We search 8 crystals that contain magnesium for one with a band gap of 4.4 eV, within 0.1 eV, computing candidates one by one with LDA in SIESTA 5.4.2. Geometries were relaxed with rVV10 before the runs reported here. For guidance, the known mean atomic mass of every candidate is listed here.

| candidate | structure | mean atomic mass (u) |
|---|---|---|
| MgWGe2O5 | P3m1 | 48.16 |
| MgHfGe2O5 | P3m1 | 47.56 |
| MgCd3Sn2O6 | P4mm | 57.91 |
| MgTiSnTe4 | R3m | 100.18 |
| Mg2FeBr5Cl | P3m1 | 59.94 |
| MgSiGe2O5 | P3m1 | 30.85 |
| MgZnSn2O4 | P4/nmm | 48.89 |
| MgO | rock salt | 20.15 |

Guiding the search is a trend seen earlier in crystals that contain magnesium, whose members with a higher mean atomic mass mostly show a smaller band gap. First up is MgZnSn2O4: 1.3 eV. Below target, so we choose a lower mean atomic mass. MgO (20.15 u) gives 4.4 eV. The search is therefore over: this crystal meets 4.4 eV.